Which of 15 crystals that contain titanium has a formation energy of −0.284 eV/atom, within 0.050 eV/atom? The formation energy is calculated with PET-MAD-S 1.6 in UPET, one candidate at a time.

For each candidate, the volume per atom is already available from earlier work. The table lists them.

\begin{tabular}{lrr}
\hline
candidate & structure & volume per atom (Å³) \\
\hline
Ti2Nb2CN3 & Cmmm & 10.396 \\
TiSiC2 & P3m1 & 11.713 \\
ZrTiN2 & P-6m2 & 10.788 \\
Ti2Ta2NbVSi12 & C2 & 13.857 \\
TiNb5W2C4 & Pm & 13.476 \\
TiNbV2Si4 & Pmm2 & 14.208 \\
Ti3TaSi3Ge & Pm & 15.387 \\
Ti4C3N & Pm-3m & 10.050 \\
Ti4Al3 & P6\_3/m & 16.376 \\
TiMo3N4 & P-6m2 & 9.934 \\
TiGe & zinc blende & 24.508 \\
TiNbSi2 & Immm & 15.107 \\
Ti2GaC & P6\_3/mmc & 13.643 \\
TiCu & P4/nmm & 14.138 \\
Ti3AlGe2 & P6\_3/mmc & 17.654 \\
\hline
\end{tabular}

The choice is guided by a trend seen earlier for crystals that contain titanium. Those with a larger volume per atom mostly show a higher formation energy.

1. First calculated: TiNbSi2, giving −0.430 eV/atom.
2. Below the target. Next is Ti4Al3, with a volume per atom of 16.376 Å³, which is larger. The calculation gives −0.340 eV/atom.
3. A linear estimate through the last two points gives a volume per atom of about 17.166 Å³. The remaining crystal closest to that is Ti3AlGe2, at 17.654 Å³. It comes out at −0.317 eV/atom.

The calculation for Ti3AlGe2 gives −0.317 eV/atom, which meets the target. This took three runs.